Which of 9 films with (001) faces that contain lanthanum has a surface energy of 0.8 J/m², within 0.1 J/m²? To answer this, we calculated the surface energy of the candidates one at a time, with r2SCAN in the unnamed code. The table below lists the mean nearest-neighbour distance of the candidates, taken from calculations carried out earlier.

```
candidate     crystal structure    film  mean nearest-neighbour distance (Å)
LaBiO4(001)                C2/c   6.2 Å                                 2.13
La(001)                     fcc  12.8 Å                                 3.60
LaAs(001)             rock salt  12.2 Å                                 3.04
La2BiTe(001)           I4_1/amd   9.7 Å                                 3.21
LaRhSi(001)               P2_13   6.3 Å                                 2.47
LaYO3(001)                 C2/m   5.7 Å                                 2.27
LaAs2(001)               P2_1/c  15.2 Å                                 2.67
LaRhO3(001)                Pnma  10.9 Å                                 2.09
LaNiBN(001)              P4/nmm   7.4 Å                                 1.92
```

Since earlier work on films with (001) faces that contain lanthanum found that a larger mean nearest-neighbour distance usually accompanies a lower surface energy, the candidates were chosen with this in mind. We began with LaRhSi(001) and obtained a surface energy of 1.4 J/m². The result was too high. We therefore chose a candidate with a larger mean nearest-neighbour distance, La(001) with 3.60 Å, and obtained 0.7 J/m². This is the crystal that was sought, so the search ended here after two runs.